Using PBEsol in VASP, I search for the pressure that gives NbO (Pm-3m) a longitudinal speed of sound of 8.13 km/s, with a tolerance of 0.01 km/s. Runs are possible at 0, 1.5, 3 and 6 GPa, and at no settings outside this list.

I start at 0 GPa, which gives 8.02 km/s. Run one was made at the extreme setting and fell short of the target. With the remaining settings all on one side, 1.5 GPa came next. Its result was 8.07 km/s. Drawing a straight line through the last two points, I expect the target at about 3.3 GPa. The run at 3 GPa, the nearest setting, gives 8.13 km/s. That is within the tolerance, so the search stops here.